# Searching among crystals of space group Pm-3n for a given quasiparticle mass enhancement

Which of 10 crystals of space group Pm-3n has a quasiparticle mass enhancement of 1.419, within 0.010? We calculate the quasiparticle mass enhancement for one candidate at a time, using PBEsol+DMFT in w2dynamics 1.1.5 on the bands of Quantum ESPRESSO 7.5. A different method, r2SCAN, was used to relax the structures first. The DMFT results are for the paramagnetic state at 600 K. For every candidate, the maximum lasting d-shell moment is already known from earlier calculations. Here they are.

```
candidate  max. lasting moment of a d shell (μB)
Fe3As                                      1.842
Nb3Si                                      0.141
Mo3Si                                      0.000
V3Sn                                       0.400
V3Al                                       0.462
IrMo3                                      0.153
PtMo3                                      0.136
V3Ni                                       0.303
Nb3Al                                      0.194
Ti3Ir                                      0.199
```

Earlier results for crystals of space group Pm-3n show that those with a larger maximum lasting d-shell moment mostly have a larger quasiparticle mass enhancement. We use this to guide the choice. The first candidate is Nb3Si, which gives 1.113. The value is below the target. We therefore choose V3Sn, which has a larger maximum lasting d-shell moment of 0.400 μB, and obtain 1.429. This is within the tolerance of the target, so this crystal is the one we were looking for.